The task: find the biaxial strain in the (001) plane at which the mean nearest-neighbour distance of FeAsS (P2_1/c) comes to 2.2021 Å, within 0.0020 Å. The runs use r2SCAN in the unnamed code. For this search, the available settings are -2.25, -1.5, -0.75 and 0 %. Values in between cannot be calculated.

We start at 0 %. The result is 2.2410 Å. We know that stretching a crystal usually moves its atoms apart. The current value is too high. This points to -0.75 % as the next setting. The result is 2.2282 Å. By a straight line through the last two points, the target lies at about -2.28 %. The run at -2.25 %, the nearest setting, gives 2.2032 Å. It meets the tolerance. In total the search took three runs.